We search 10 crystals of two elements for one with a band gap of 0.9 eV, give or take 0.1 eV, running PBE+U in ABINIT 10.8.3 for one candidate at a time. We take structures that were relaxed beforehand with PBEsol, not with the method of these calculations.

The mean atomic mass is already known for every candidate:

| candidate | mean atomic mass (u) |
|---|---|
| Fe2O3 (R-3c) | 31.94 |
| NiO (rock salt) | 37.35 |
| MgO (rock salt) | 20.15 |
| WSe3 (P6/mmm) | 105.19 |
| WS3 (P6/mmm) | 70.00 |
| GdIn (CsCl type) | 136.03 |
| GdN (rock salt) | 85.63 |
| ZnO (rock salt) | 40.69 |
| WO3 (P6/mmm) | 57.96 |
| CdO (rock salt) | 64.20 |

Among crystals of two elements, a higher mean atomic mass mostly goes with a smaller band gap, according to earlier results. The search uses this to pick candidates.

The calculation for MgO, our first pick, gives 4.8 eV.

Above target, so a higher mean atomic mass is next: WSe3 (105.19 u) gives 0.0 eV.

We fit a straight line to the last two results and find a mean atomic mass of about 89.25 u. Among the rest, GdN (85.63 u) is nearest. It gives 0.0 eV.

That is too low, so we move to a crystal with a lower mean atomic mass: WS3, at 70.00 u. It gives 0.0 eV.

Since the value is too low, we try ZnO, which has a lower mean atomic mass (40.69 u). Result: 0.9 eV.

The result meets the target of 0.9 eV, so this crystal is the answer.